A sequence of runs with HSE06@PBE in GPAW is carried out to identify the biaxial strain in the (001) plane at which the minimum direct gap of SiO2 (I-42d) equals 7.70 eV within 0.01 eV. The calculations were carried out on structures that had already been relaxed with r2SCAN. The settings considered here are restricted to 0, +0.75, +1.5 and +2.25 %.

A first calculation at 0 % gives 7.72 eV.

Since the result at the outermost setting already exceeded the target, only settings on one side were left. The calculation was then repeated with +0.75 %, which gave 7.67 eV.

The target of 7.70 eV lies between the results for the neighbouring settings 0 % and +0.75 %, but neither result falls within the tolerance. The closest is 0 %, with 7.72 eV. Linear interpolation between the two results places the target at about +0.30 %.